## Search among films with (11-20) faces for a chosen electron affinity

Among 15 films with (11-20) faces, which has an electron affinity of 2.77 eV, within 0.07 eV? To find out, we calculated the electron affinity of one candidate at a time with PBE in CP2K. We did not relax the structures again. They had already been relaxed with PBEsol.

For each candidate, the band gap is already known from earlier calculations, as listed below.

| candidate | crystal structure | film | band gap (eV) |
|---|---|---|---|
| Al2Ga2InAs5(11-20) | R3m | 4.1 Å | 1.684 |
| MgZnO2(11-20) | – | 8 Å, Mg at the surface | 0.865 |
| Al2SbP(11-20) | P3m1 | 6.1 Å | 0.490 |
| MgGeN2(11-20) | P3m1 | 9.6 Å | 0.749 |
| SrAs2O6(11-20) | P-31m | 4.9 Å | 3.061 |
| BN(11-20) | wurtzite | 8.9 Å | 3.853 |
| Ga5Sb3As2(11-20) | R3m | 8.4 Å | 0.741 |
| B2PN(11-20) | P3m1 | 5.8 Å | 0.883 |
| ZnHgS2(11-20) | P3m1 | 5.9 Å | 1.871 |
| YNbSN2(11-20) | P-6m2 | 5.5 Å | 1.115 |
| In2SbP(11-20) | R3m | 8.8 Å | 0.946 |
| AlIn3N4(11-20) | P3m1 | 6.9 Å | 0.815 |
| Cs2NaBr3(11-20) | P-3m1 | 4.7 Å | 4.088 |
| Pb5TeSe2S2(11-20) | R-3m | 8.6 Å | 1.126 |
| B3BiSbAs(11-20) | P3m1 | 3.7 Å | 0.979 |

Earlier results for films with (11-20) faces show that those with a larger band gap mostly have a smaller electron affinity. We use this to guide the choice of candidates.

We started with Cs2NaBr3(11-20), which gives 1.53 eV. This is too low, so the next candidate should have a smaller band gap. We chose ZnHgS2(11-20), with a band gap of 1.871 eV, which gives 4.11 eV. From the last two results, a straight line suggests a band gap of about 3.022 eV. The nearest candidate still available is SrAs2O6(11-20), with 3.061 eV, and its result is 3.54 eV. The value lies above the target. A crystal with a larger band gap is therefore next: BN(11-20), whose band gap is 3.853 eV. It gives 2.78 eV. This meets the target: BN(11-20) gives 2.78 eV. In total, four runs were made.